At which share of N replaced by As does the volume per atom of GaN (wurtzite) come to 22.8 Å³, within 0.6 Å³? Calculations with PET-OMAD-S in UPET answer this. Runs are available only at the following settings: 0, 33.3, 50, 83.3 and 100 %.

The first calculation is done at 83.3 % and comes out at 20.3 Å³. Since the result lies below the target and one run says nothing about the trend, a second run is made at 50 %. It yields 16.1 Å³. Wrong direction. Switching to the other side, the run at 100 % gives 22.7 Å³. This is close enough to 22.8 Å³, so no further runs are needed.